**Screening crystals of space group I4_1md for a target minimum optical phonon frequency**

The aim is to find, among 11 crystals of space group I4_1md, one with a minimum optical phonon frequency of 91.48 cm⁻¹, to within 4.00 cm⁻¹. The minimum optical phonon frequency is calculated with PET-OMAD-S in UPET 0.3.1, one candidate at a time.

Earlier calculations give the following bulk modulus for each candidate.

```json
[
  {"candidate": "SrPdTe", "bulk modulus (GPa)": 59.95},
  {"candidate": "TiAlGa", "bulk modulus (GPa)": 101.17},
  {"candidate": "BaPdTe", "bulk modulus (GPa)": 54.86},
  {"candidate": "TaP", "bulk modulus (GPa)": 202.01},
  {"candidate": "TaAs", "bulk modulus (GPa)": 178.77},
  {"candidate": "TaN", "bulk modulus (GPa)": 310.23},
  {"candidate": "MoAs", "bulk modulus (GPa)": 189.39},
  {"candidate": "WAs", "bulk modulus (GPa)": 212.07},
  {"candidate": "NbAs", "bulk modulus (GPa)": 155.24},
  {"candidate": "LaAlGe", "bulk modulus (GPa)": 73.31},
  {"candidate": "NbN", "bulk modulus (GPa)": 294.15}
]
```

Earlier results for crystals of space group I4_1md show that those with a higher bulk modulus mostly have a higher minimum optical phonon frequency, which guides the choice. First comes TaP. Its minimum optical phonon frequency is 134.73 cm⁻¹. As the value is above the target, TiAlGa is chosen next for its lower bulk modulus of 101.17 GPa. It yields 92.13 cm⁻¹. That matches the target of 91.48 cm⁻¹ within the tolerance, so this is the crystal looked for, found after two runs.